**Biaxial strain in its plane as a control parameter for the band gap of InSbTe2Se (single layer)**

The aim was to identify the biaxial strain in its plane at which InSbTe2Se (single layer) has a band gap of 0.541 eV, within 0.010 eV. To this end, PBE calculations were carried out with VASP. The search is limited to the values 0, +1.5, +3 and +6 %, at which calculations can be performed.

A first run at 0 % gave 0.581 eV. The first run sat at the edge of the available settings and exceeded the target. The search therefore moved inward to +1.5 %, where the result was 0.559 eV. A straight line through the last two runs reaches the target at about +2.7 %. The nearest available setting, +3 %, gave 0.509 eV. No setting was found that meets the tolerance. The results for +1.5 % and +3 %, two neighbouring settings, lie on either side of 0.541 eV. With 0.559 eV, +1.5 % comes closest. Interpolating linearly between the two results gives an estimate of about +2.0 %.